# Search among crystals of space group C2/m for a crystal with a prescribed band gap

The aim was to identify, among 13 crystals of space group C2/m, a crystal whose band gap equals 1.267 eV to within 0.100 eV. Calculations at the PBE level were run with GPAW 26.7.0 for one candidate at a time. The geometries used were obtained from a preceding relaxation with PBEsol.

For all candidates, the mean atomic mass was known beforehand. The values are given below.

```json
[
  {"candidate": "LaCoP3", "mean atomic mass (u)": 58},
  {"candidate": "Sc4AlInN6", "mean atomic mass (u)": 34},
  {"candidate": "Cu2AgPt", "mean atomic mass (u)": 108},
  {"candidate": "Li2TaNbO6", "mean atomic mass (u)": 38},
  {"candidate": "Nb2W5", "mean atomic mass (u)": 158},
  {"candidate": "InAsOF5", "mean atomic mass (u)": 38},
  {"candidate": "Y2Ta2O9", "mean atomic mass (u)": 53},
  {"candidate": "Ca2TiPtO6", "mean atomic mass (u)": 42},
  {"candidate": "InPOF5", "mean atomic mass (u)": 32},
  {"candidate": "SiGe3O8", "mean atomic mass (u)": 31},
  {"candidate": "FeRu", "mean atomic mass (u)": 78},
  {"candidate": "Rb2TeSe4", "mean atomic mass (u)": 88},
  {"candidate": "YSc4InN6", "mean atomic mass (u)": 39}
]
```

In earlier results for crystals of space group C2/m, candidates with a higher mean atomic mass mostly showed a smaller band gap. The search is directed accordingly.

A first calculation for LaCoP3 gave 0.000 eV.

The value falls short of the target. Accordingly, SiGe3O8, whose mean atomic mass is lower at 31 u, was calculated next and yielded 2.266 eV.

A linear estimate from the last two results placed the target at a mean atomic mass of about 43 u. The nearest candidate left was Ca2TiPtO6 (42 u), which gave 1.227 eV.

This crystal meets the tolerance and is recorded as the result of the search, which required three runs.